The strain along [001] under uniaxial stress at which the volume per atom of Nb3WC2 (Cm) reaches 13.81 Å³, within 0.01 Å³, is sought. It is determined by calculations with PET-OMat-S in UPET 0.3.1. No settings other than -1, -0.5, 0, +0.5 and +1 % are available for runs.

Starting at 0 %, the calculation yields 13.85 Å³.

A value that is too high has been obtained up to this point. Given that stretching a crystal usually gives it more volume, the next run is made at -0.5 %. The result is 13.81 Å³. The tolerance is met, and no further runs are needed. In all, two runs were made.